Which of 11 crystals that contain barium has a shear modulus of 41.24 GPa, within 2.00 GPa? We calculate the shear modulus with r2SCAN in VASP 6.6.1, one candidate at a time. The table below lists the mean nearest-neighbour distance for every candidate, taken from earlier calculations.

```
candidate   structure  mean nearest-neighbour distance (Å)
Ba2TiNbO6       Fm-3m                               2.1959
Ba2MnTeO6       Fm-3m                               2.1579
Ba2Ag2BiSb      P-6m2                               3.1153
BaAuBi       P6_3/mmc                               3.1293
BaAlPb          P-6m2                               3.0829
BaSrPb4        P2_1/m                               3.2047
BaAlSn          P-6m2                               3.0343
BaAlGe          P-6m2                               2.8796
Ba2AlOsSe6      Fm-3m                               2.7118
BaAlSi          P-6m2                               2.8556
BaSi2          P4_332                               2.7647
```

To choose, we use what earlier results show for crystals that contain barium. Those with a larger mean nearest-neighbour distance mostly have a lower shear modulus. The first candidate is BaAlSn. Its shear modulus comes out as 30.81 GPa. The result is too low. We move to a smaller mean nearest-neighbour distance and take BaAlSi (2.8556 Å). It gives 40.48 GPa. It meets the target within the tolerance. We have found our crystal.